Our question is at what pressure the density of Cs2LiYCl6 (Fm-3m) reaches 3.858 g/cm³, allowing a tolerance of 0.030 g/cm³. To answer it, we run calculations with PBE in the unnamed plane-wave code. Only 0, 1.5, 3 and 6 GPa are available as settings for the runs, and any answer must be chosen from among them.

We begin with a first run at 0 GPa, which gives 3.185 g/cm³.

With a value that is too low, we can use what physics tells us to pick the next setting. In this case pressure raises the density, which points toward 1.5 GPa, and that setting gives 3.400 g/cm³.

A straight line through the last two runs reaches the target at about 4.7 GPa. The nearest setting available is 6 GPa, and it gives 3.842 g/cm³.

The result lies within the tolerance, which means the search is finished. Reaching 3.858 g/cm³ took three runs.